Calculations with PBE in GPAW serve to find the biaxial strain in the (001) plane that brings the band gap of YScAl2N4 (Pmm2) to 0.69 eV, to within 0.02 eV. Calculations are available only at -3, -2, -1 and 0 %, so the answer must be chosen from these settings.

The search begins at 0 % with a value of 0.85 eV.

The value from the first run, made at a limiting setting, exceeds the target. The search therefore continues on the only side left, where −2 % gives 0.73 eV.

A linear estimate places the target at about −2.7 %. At −3 %, the nearest available setting, the result is 0.63 eV.

Neither −3 % nor −2 % reaches 0.69 eV within the tolerance, although their results enclose it and the two settings are neighbours. The better of them is −2 %, giving 0.73 eV. A straight line between their results meets the target at about −2.4 %.